Searching crystals of space group R-3m for a given density

Among 15 crystals of space group R-3m, we look for one with a density within 0.20 g/cm³ of 9.76 g/cm³. Calculations with LDA in VASP 6.6.1 are run for one candidate at a time.

The mean atomic mass of every candidate is already known and is listed below.

```
candidate  mean atomic mass (u)
SiGe3S8                   41.87
ScAlN2                    24.99
Bi2S3                    102.83
MgHfBi2                  155.19
Sc2AsO                    45.21
K2Sn2O3                   51.94
Ta2Al3Co                  83.63
Rb2Sn2O3                  65.19
In2Se3                    93.31
CuScO2                    35.12
Mn2CO                     34.47
ZrHfO4                    55.62
LiNbN2                    31.96
ZrTiN2                    41.78
Sn2CO                     66.36
```

Earlier results for crystals of space group R-3m show that those with a higher mean atomic mass mostly have a higher density. This guides the choice.

1. For the first candidate, ScAlN2, the calculation gives 4.35 g/cm³.
2. Since the value is too low, we choose Bi2S3, whose mean atomic mass is higher, at 102.83 u. Its result is 6.92 g/cm³.
3. To bring the value up, we pick a crystal whose mean atomic mass is higher: MgHfBi2, at 155.19 u. The result is 9.95 g/cm³.

This is the crystal we were looking for, so the search ends here.